### Tuning the band gap of CsPbCl3 (cubic perovskite) by share of Cl replaced by Br

This workflow looks for the share of Cl replaced by Br that brings the band gap of CsPbCl3 (cubic perovskite) to 2.122 eV, allowing a deviation of 0.009 eV, and answers the question with r2SCAN calculations in VASP. Runs are possible only at the following settings: 0, 33.3, 66.7 and 100 %.

Starting at 33.3 %, the workflow obtains 2.142 eV.

The value lies above the target. Since one run alone does not reveal the direction, a second run is made at 100 %, which gives 2.058 eV.

The results at 33.3 % and 100 % lie on opposite sides of the target. The run at 66.7 %, placed between them, returns 2.096 eV.

The search ends without a setting that satisfies the tolerance. Its best result comes from 33.3 %, at 2.142 eV. Since the target of 2.122 eV falls between the values for the adjacent settings 33.3 % and 66.7 %, a linear estimate between them puts the matching setting near 48 %.